Share of Y replaced by Sc as a control on the lattice parameter a of YAg (CsCl type)

Calculations with PBEsol in VASP are used to determine the share of Y replaced by Sc at which YAg (CsCl type) has a lattice parameter a of 3.49 Å, to within 0.01 Å. It should be kept in mind that the calculations were restricted to 0, 25, 50, 75 and 100 %.

At 0 %, the initial run returns 3.58 Å.

Starting from an end setting, the search obtained a value above the target, so only settings on the opposite side remain under consideration. Of these, 25 % is taken next and gives 3.53 Å.

A linear estimate from the last two results places the target near 45 %. We therefore run at 50 %, the closest available setting, and obtain 3.49 Å.

With the result now inside the tolerance, the search ends. It required three runs in all.